**Which share of K replaced by Rb gives K3Cr2AgO8 (P-3m1) the wanted density**

Runs with PBE in VASP were used to locate the share of K replaced by Rb at which the density of K3Cr2AgO8 (P-3m1) equals 3.72 g/cm³ to within 0.03 g/cm³. Only 0, 33.3, 66.7 and 100 % are available as settings for the runs.

At 33.3 %, the first calculation gives 3.48 g/cm³. The result lies below the target, so a second point is needed to find the direction. At 0 % the value is 3.24 g/cm³.

A straight line through the last two runs reaches the target at about 67 %. The nearest available setting is 66.7 %, which gives 3.70 g/cm³. With this result inside the tolerance, the search is complete after three runs.

The table below lists every run from the steps above in chronological order.

| share replaced (%) | density (g/cm³) |
|---|---|
| 33.3 | 3.48 |
| 0 | 3.24 |
| 66.7 | 3.70 |